We wanted to find the biaxial strain in the (010) plane at which the minimum direct gap of LaYNb2O8 (C2) came to 3.72 eV, within 0.01 eV, and answered this with PBEsol calculations in Quantum ESPRESSO 7.5. The available settings were 0, +1.5, +3 and +4.5 %, and no calculations were made between or beyond them.

The search started with a run at +4.5 %, which gave 3.56 eV. With the first run at the end of the available range and its result too low, every remaining candidate lay on one side. We took +1.5 % next and obtained 3.72 eV. The search was finished after two runs: at +1.5 %, the value came to 3.72 eV.